## Search over thickness of a film with (100) faces for a target mean nearest-neighbour distance in ZrGe (Pnma)

At which thickness of a film with (100) faces does the mean nearest-neighbour distance of ZrGe (Pnma) come to 2.705 Å, within 0.002 Å? Calculations with SevenNet-0 in SevenNet give the answer. Keep in mind that runs exist for 3.5, 7.1, 10.6 and 14.2 Å only.

We start at 3.5 Å, which gives 2.694 Å. The first run was made at an extreme setting, and the result was below the target. Only one side of the range is left to try. With 10.6 Å the value is 2.717 Å. The target is now bracketed by 3.5 Å and 10.6 Å. We continue at 7.1 Å, between these two, which gives 2.704 Å. This meets the target within the tolerance. In total the search took three runs.